### Search over biaxial strain in the (001) plane for a wanted band gap of ZrHfO4 (P-4m2)

The question was at which biaxial strain in the (001) plane the band gap of ZrHfO4 (P-4m2) reaches 4.03 eV, within 0.03 eV. It was answered by calculations with PBE in VASP. Calculations are restricted to the settings -1.6, -0.8, 0, +0.8 and +1.6 %, and no others can be run.

A first run was made at 0 % and gave 4.26 eV.

Too high a value was obtained, and one run does not show which way to go. A second run at -1.6 % gave 4.38 eV.

The step took the value further from the target, so +1.6 %, on the opposite side, was tried next. It gave 3.94 eV.

The last two runs, joined by a straight line, reach the target at about +0.95 %. The run at +0.8 %, the nearest available setting, gave 4.10 eV.

The target of 4.03 eV could not be met within the tolerance. It falls between the results for +0.8 % and +1.6 %, two neighbouring settings, and of these +0.8 % is closer, with 4.10 eV. Interpolating linearly between the two results places the target at about +1.15 %.

All runs described above are listed below in the order in which they were made.

| strain (%) | band gap (eV) |
|---|---|
| 0 | 4.26 |
| -1.6 | 4.38 |
| 1.6 | 3.94 |
| 0.8 | 4.10 |